Which of 8 sheets that contain tellurium has an electron affinity of 5.2 eV, within 0.1 eV? Candidates are run in turn with TPSS in VASP.

For each candidate, the mean nearest-neighbour distance from earlier calculations is as follows.

| candidate | mean nearest-neighbour distance (Å) |
|---|---|
| MnBi2Te4 | 3.00 |
| BiSb3Te4Se2 | 2.99 |
| Sb2Te3 | 3.04 |
| BiSb3Te4S2 | 2.94 |
| CrGeTe3 | 2.61 |
| PbBi2Te4 | 3.15 |
| Sn3Te2S4 | 2.65 |
| BiSb3Te4SeS | 2.95 |

Earlier results for sheets that contain tellurium show that those with a larger mean nearest-neighbour distance mostly have a smaller electron affinity. This guides the choice of candidates. Run 1: PbBi2Te4, 4.4 eV. The result is too low. Sn3Te2S4, with a smaller mean nearest-neighbour distance (2.65 Å), follows and gives 5.2 eV. This crystal meets the target, and no further candidates need to be checked.